At which biaxial strain in the (001) plane does the density of Mg3CdO4 (Pm-3m) reach 4.60 g/cm³, within 0.01 g/cm³? We answer this with PET-OMat-S calculations in UPET. The choice of settings is limited to -2, -1, 0, +1 and +2 %.

Starting at −1 % gives 4.76 g/cm³. It is known that stretching a crystal usually lowers its density. The value so far is too high, so the next run uses 0 %, with a result of 4.71 g/cm³. The last two runs define a line that meets the target near +2.2 %. Running at +2 %, the nearest setting, gives 4.60 g/cm³. The value is close enough to the target, so the search ends after three runs.